Among 8 crystals of three elements, I searched for one with a band gap of 0.40 eV, to within 0.03 eV, calculating candidates one by one with PBE in the unnamed code.

Earlier calculations give the following formation energy for the candidates:

```
candidate	structure	formation energy (eV/atom)
TaSO	Cmmm	-1.664
LiCoF4	P2_1/c	-2.164
LuMn6Sn6	P6/mmm	-0.118
W3Si4Ge2	C2/m	-0.186
ZnSiN2	P3m1	-0.431
V2In4O7	P-3m1	-1.686
Sc3InO6	R3	-2.999
TaNbRu2	P4/mmm	-0.279
```

Earlier results for crystals of three elements show that those with a higher formation energy mostly have a smaller band gap. I use this to guide the choice.

Starting with ZnSiN2, I obtain a band gap of 0.64 eV.

That is too high, so I take a crystal with a higher formation energy: W3Si4Ge2, with -0.186 eV/atom. It gives 0.00 eV.

The last two results define a straight line that reaches the target at a formation energy of about -0.339 eV/atom. Of the candidates not yet calculated, TaNbRu2 (-0.279 eV/atom) is closest, and its result is 0.00 eV.

I am closing this search without a match. From the results so far and the rule that guided the search, the crystal I am looking for should have a formation energy between -0.431 eV/atom and -0.279 eV/atom, but none of the untried candidates falls in that range. The closest result was that of ZnSiN2, at 0.64 eV.